We searched 15 crystals that contain cadmium for one with an elastic constant C13 of 62 GPa, within 3 GPa, computing the elastic constant C13 of each candidate in turn with MACE-MPA-0 in MACE.

Earlier calculations give the formation energy of each candidate, listed below.

| candidate | formation energy (eV/atom) |
|---|---|
| Li2Ga2CdSn (R3m) | -0.1811 |
| CaCdAsCl (P-6m2) | -1.1417 |
| ZnCdO2 (P-4m2) | -1.3333 |
| Zr4AlCdC2 (P-6m2) | -0.6416 |
| HfCdO3 (R32) | -2.6473 |
| Mg4CdTeS4 (R3m) | -1.1245 |
| Mg6CdO7 (R-3m) | -2.5702 |
| AlCdCuHgSe4 (I-4) | -0.5267 |
| CdCuSn2O6 (R3) | -1.3885 |
| MgCdGe2O6 (R3) | -1.9232 |
| LaCdPO (R-3m) | -1.8839 |
| In4CdAs4Se (R3m) | -0.3183 |
| Zn3CdO4 (R3m) | -1.4292 |
| Cd4HgS5 (R3m) | -0.5435 |
| Mg6CdS7 (R-3m) | -1.2907 |

Among crystals that contain cadmium, a higher formation energy has mostly gone with a lower elastic constant C13 in earlier results, and this guides which candidate to try. Starting with Cd4HgS5, we obtain 35 GPa. Since the result is too low, we chose ZnCdO2, whose formation energy is lower at -1.3333 eV/atom, and obtained 100 GPa. The last two results, taken on a straight line, call for a formation energy near -0.8716 eV/atom, and the best match remaining, Zr4AlCdC2 with -0.6416 eV/atom, gives 63 GPa. The target, 62 GPa, is thus matched within the tolerance, and the search ends with this crystal after three runs.